To find the strain along [100] under uniaxial stress at which Ga2TeS2 (I4_1md) attains an electronic permittivity of 5.93, within 0.01, we performed a series of r2SCAN calculations with the unnamed plane-wave code. Since runs are possible only at -3, -1.5, 0, +1.5 and +3 %, the answer is restricted to these values.

An initial calculation at 0 % yields 5.83.

The value is below the target, but a single point cannot reveal which way to move, so a further calculation at +3 % was performed. It gives 5.77.

The value moved away from the target with the last step, so a run on the opposite side, at -3 %, was carried out and gives 5.93.

The result is thus within the tolerance, and the search concluded after three runs in total.